Search among crystals of space group R3m for a crystal with the wanted maximum zone-centre phonon frequency without LO shift

The question is which of 13 crystals of space group R3m has a maximum zone-centre phonon frequency without LO shift of 367.68 cm⁻¹, to within 20.00 cm⁻¹. The maximum zone-centre phonon frequency without LO shift is calculated for one candidate at a time with PBEsol in the unnamed plane-wave code. Each candidate's mean atomic mass is already on hand and is given in the table below.

```
candidate	mean atomic mass (u)
ZrNbC	65.38
HfVN2	64.36
Ta2Nb2C3	83.39
ZnCd4Te3Se2	105.58
GaInSbN	80.08
Al2SbP	51.67
AgCSN	41.49
Ga4CdBi4S	125.93
Ga4BSb2As3	75.80
Mn2TeSe	79.11
GaIn3P4	67.26
Al2In3Sb5	100.72
ZnSnAsP	72.50
```

Among crystals of space group R3m, a higher mean atomic mass has mostly gone with a lower maximum zone-centre phonon frequency without LO shift in earlier results. The search uses this as a guide.

The first candidate is ZnSnAsP, and its maximum zone-centre phonon frequency without LO shift comes out as 319.95 cm⁻¹. That is too low, so a crystal with a lower mean atomic mass is next: GaIn3P4, whose mean atomic mass is 67.26 u. It gives 357.46 cm⁻¹. That is the one. Two runs in all.